**A longitudinal speed of sound to order: choosing from crystals of three elements**

Among 13 crystals of three elements, I looked for a longitudinal speed of sound of 9.3 km/s to within 0.2 km/s, calculating one candidate at a time with PET-OMat-S in UPET. The mean atomic mass is already known for all candidates, as listed here:

\begin{tabular}{lr}
\hline
candidate & mean atomic mass (u) \\
\hline
Sr4GeBr4 (P-43m) & 83 \\
HfMoN (P3m1) & 96 \\
Mo3Si4Ge2 (C2/m) & 61 \\
V4CN3 (Pm-3m) & 32 \\
Hf2Nb3N5 (P-6m2) & 71 \\
Al5Co2Pt3 (C2/m) & 84 \\
CoAg2Sn2 (P-6m2) & 102 \\
BaCuSn3 (I4mm) & 111 \\
Al4InSb5 (Imm2) & 83 \\
Sc5As4Se (I4/m) & 60 \\
HfSnS4 (P-4m2) & 71 \\
Hf7CN6 (R-3m) & 96 \\
MgSnN2 (P-4m2) & 43 \\
\hline
\end{tabular}

Earlier results for crystals of three elements show that those with a higher mean atomic mass mostly have a lower longitudinal speed of sound, and I used this to guide my choice.

I began with CoAg2Sn2 and got 4.0 km/s.

The result is below the target, so I picked V4CN3, whose mean atomic mass is lower at 32 u. It gives 9.2 km/s.

That value is what I was looking for, so the search ends with this crystal.